The search is for a crystal among 10 crystals of space group I4mm whose transverse speed of sound is 4.36 km/s, within 0.06 km/s. Candidates are calculated one at a time with PET-OMat-S in UPET. Previous calculations provide the volume per atom for all candidates.

\begin{tabular}{lr}
\hline
candidate & volume per atom (Å³) \\
\hline
Zr2NbCN2 & 12.04 \\
Fe2Ni2Pt & 12.30 \\
Sr4H4BrCl3 & 20.61 \\
AlCoNi & 11.55 \\
HfTi3CrN5 & 10.00 \\
HfTi3NbN5 & 10.42 \\
CoRhRu & 12.86 \\
GaFeMo & 13.41 \\
AlRhRu & 13.81 \\
YVAl6 & 17.17 \\
\hline
\end{tabular}

Among crystals of space group I4mm, a larger volume per atom has mostly gone together with a lower transverse speed of sound in earlier results, and the choice of candidates follows this trend.

1. For Fe2Ni2Pt, the first candidate, the calculated transverse speed of sound is 2.74 km/s.
2. This is too low, so a crystal with a smaller volume per atom comes next: HfTi3CrN5, with a volume per atom of 10.00 Å³. It gives 4.33 km/s.

This crystal meets the target, and the search ends after two runs.